Goal: find, among 13 films with (10-10) faces, a crystal whose surface energy is 0.76 J/m² within 0.05 J/m². Calculations use CHGNet 0.3.0 in the chgnet package, one candidate at a time.

Known mean nearest-neighbour distances of the candidates, taken from earlier calculations:

```json
[
  {"candidate": "MnPdTe2(10-10)", "crystal structure": "P-3m1", "film": "14.3 Å", "mean nearest-neighbour distance (Å)": 2.79},
  {"candidate": "AlN(10-10)", "crystal structure": "P6_3/mmc", "film": "5.7 Å", "mean nearest-neighbour distance (Å)": 1.87},
  {"candidate": "ZrHfN2(10-10)", "crystal structure": "R-3m", "film": "3.7 Å", "mean nearest-neighbour distance (Å)": 2.13},
  {"candidate": "Co2PdSi6(10-10)", "crystal structure": "P-3m1", "film": "9.8 Å", "mean nearest-neighbour distance (Å)": 2.29},
  {"candidate": "MgZnSe2(10-10)", "crystal structure": "P6_3mc", "film": "3.6 Å", "mean nearest-neighbour distance (Å)": 2.43},
  {"candidate": "Mg6Te2SeS3(10-10)", "crystal structure": "P31m", "film": "6.4 Å", "mean nearest-neighbour distance (Å)": 2.48},
  {"candidate": "ZnSe(10-10)", "crystal structure": "wurtzite", "film": "14.0 Å", "mean nearest-neighbour distance (Å)": 2.45},
  {"candidate": "CuPt(10-10)", "crystal structure": "R-3m", "film": "3.9 Å", "mean nearest-neighbour distance (Å)": 2.58},
  {"candidate": "MgCd5SeS5(10-10)", "crystal structure": "P31m", "film": "12.4 Å", "mean nearest-neighbour distance (Å)": 2.52},
  {"candidate": "NaInO2(10-10)", "crystal structure": "R-3m", "film": "5.7 Å", "mean nearest-neighbour distance (Å)": 2.15},
  {"candidate": "VP(10-10)", "crystal structure": "NiAs type", "film": "13.6 Å", "mean nearest-neighbour distance (Å)": 2.36},
  {"candidate": "TiPdGe(10-10)", "crystal structure": "P-62m", "film": "13.2 Å", "mean nearest-neighbour distance (Å)": 2.57},
  {"candidate": "FeGe(10-10)", "crystal structure": "P6/mmm", "film": "14.3 Å", "mean nearest-neighbour distance (Å)": 2.42}
]
```

Guiding the choice: in earlier results for films with (10-10) faces, those with a larger mean nearest-neighbour distance mostly had a lower surface energy.

Starting with ZrHfN2(10-10), the result is 1.39 J/m². Too high. Next is MgZnSe2(10-10), which has a larger mean nearest-neighbour distance (2.43 Å), giving 0.25 J/m². A linear estimate from the last two results places the target near a mean nearest-neighbour distance of 2.30 Å. The closest remaining candidate is Co2PdSi6(10-10) (2.29 Å), which gives 1.09 J/m². The linear estimate from the last two results is a mean nearest-neighbour distance of about 2.35 Å. Of the crystals left, VP(10-10), at 2.36 Å, is nearest, and it gives 0.75 J/m². That meets the target: VP(10-10) comes out at 0.75 J/m². Total: four runs.